### Search over share of S replaced by Se for the target lattice parameter c of Cd2TeS (P3m1)

At which share of S replaced by Se does the lattice parameter c of Cd2TeS (P3m1) reach 7.1646 Å, within 0.0050 Å? We answer this with Stillinger-Weber calculations in LAMMPS 22 Jul 2025. The search is limited to the settings 0, 25, 50, 75 and 100 %.

The search begins at 25 %, with a result of 7.1815 Å.

Too high, and with only one run the right direction is unclear, so we probe 50 %, which returns 7.2035 Å.

A straight line through the two latest results meets the target near 6 %, so the next run uses 0 % and returns 7.1611 Å.

That is within the tolerance, which ends the search after three runs.